We want to find the biaxial strain in the (100) plane that brings the minimum direct gap of B2SbAs (P-4m2) to 0.829 eV, give or take 0.020 eV, using PBEsol in SIESTA. Runs can be done at 0, +1, +2 and +3 %, but not at any setting in between or beyond.

We start at 0 % and get 0.947 eV. The value from the first run, taken at one end of the settings, is too high. Settings on one side are all that is left to try. Next comes +1 %, giving 0.873 eV. A straight line through the last two runs reaches the target at about +1.6 %. The nearest available setting is +2 %, which gives 0.758 eV. We stop here without a hit. The results for +1 % and +2 % bracket 0.829 eV, and no setting lies between these two. Neither is within the tolerance. The closer one is +1 %, giving 0.873 eV, and a straight-line estimate puts the target at about +1.4 %.

For reference, here are all the runs in the order they were carried out.

| strain (%) | minimum direct gap (eV) |
|---|---|
| 0 | 0.947 |
| 1 | 0.873 |
| 2 | 0.758 |